At which strain along [010] under uniaxial stress does the mean nearest-neighbour distance of TaPO4 (Cmmm) reach 1.784 Å, within 0.001 Å? Calculations with PET-OMAD-S in UPET answer this. At settings other than 0, +1, +2 and +3 %, no runs can be done.

With 0 % as the starting point, the value is 1.776 Å. It is known that stretching a crystal usually moves its atoms apart. With the current value too low, that points to +1 %, and the run there gives 1.784 Å. The target of 1.784 Å is met within the tolerance, and the search is complete after two runs.